### Biaxial strain in the (010) plane required for a given strain normal to the plane of SiGe4SnPb2 (Amm2)

This section determines the biaxial strain in the (010) plane for which the strain normal to the plane of SiGe4SnPb2 (Amm2) is -0.798 % within 0.090 %. All runs use r2SCAN in the unnamed plane-wave code. Runs are available at -1.5, -0.75, +0.75 and +1.5 % and at no intermediate or further settings.

A first run at +0.75 % results in -0.390 %. It is known that a crystal that is stretched in a plane usually gets thinner across it. With the current value too high, this points to +1.5 % as the next setting. The run gave -0.780 %. Since this is close enough to -0.798 %, the search is complete.